## GeBiSbTe4 (R-3m): finding the pressure that gives the wanted mean nearest-neighbour distance

I wanted the pressure at which GeBiSbTe4 (R-3m) has a mean nearest-neighbour distance of 3.024 Å, to within 0.006 Å. To find it, I ran rVV10 in the unnamed plane-wave code. I have 0, 2, 4 and 8 GPa to choose from when setting up runs, and nothing in between.

I began with 0 GPa and got 3.071 Å. The result so far is too high. Since pressure usually brings the atoms closer together, I moved to 2 GPa, which gives 3.040 Å. Not far enough yet, so the next run is further along at 8 GPa, which gives 2.965 Å. From a linear estimate over the last two runs, the target should be near 3.3 GPa. The nearest setting I can use is 4 GPa: 3.012 Å. Result of the search: no setting fits. 3.024 Å falls between the results for the neighbouring settings 2 GPa and 4 GPa, outside the tolerance of both. Closest is 4 GPa (3.012 Å). A straight line through the two results crosses the target at about 3.1 GPa.